# Finding the biaxial strain in the (010) plane that gives FeNiPdPt (Pmmm) a chosen mean nearest-neighbour distance

The target is a mean nearest-neighbour distance of 2.6220 Å for FeNiPdPt (Pmmm), within 0.0060 Å, and the variable to adjust is the biaxial strain in the (010) plane. Each run was a calculation with PBEsol in VASP. Only a fixed set of settings was available for the calculations, namely -4.5, -3, -1.5 and 0 %, so the answer has to be one of these.

I started at -1.5 %, which gives 2.5870 Å. It is known that stretching a crystal usually moves its atoms apart. As the result up to this point was too low, this pointed towards 0 %, which gave 2.6192 Å. This is within the tolerance, so the search ended here.